Which of 15 crystals that contain germanium has an effective electron mass of 0.23 mₑ, within 0.03 mₑ? The effective electron mass is calculated with PBE in GPAW, one candidate at a time. Earlier calculations give the band gap of each candidate, as listed in the table below.

```
candidate            band gap (eV)
Ti3GeO8 (Cmmm)                 1.5
Zr3GeO8 (Amm2)                 2.4
Zn4GeSn3O12 (Cm)               1.6
Si2GeSnO8 (R3m)                3.0
Ge3Sn3N8 (Pm)                  0.5
GeTe (rock salt)               0.4
SiGe2Sn3N8 (Pm)                0.8
Na2ZnGeO4 (C2/m)               1.8
SiGePb2C4 (P3m1)               0.3
Al4SiGeS10 (Pmn2_1)            1.9
SiGe2SnO8 (P2/m)               1.4
GeC7 (P-43m)                   2.4
WGeO5 (Pmc2_1)                 2.2
Ge2O3 (P2_1/c)                 1.8
TlGeI3 (P2_1/m)                1.9
```

For crystals that contain germanium, earlier results show that band gap and effective electron mass mostly rise together: a larger band gap usually means a larger effective electron mass. The choice follows from this. The search starts with TlGeI3, which gives 0.37 mₑ. The result is above the target. We therefore turn to a crystal with a smaller band gap, namely SiGe2SnO8 (1.4 eV), and obtain 0.24 mₑ. No further crystals need to be checked, since this one is within the tolerance of the target.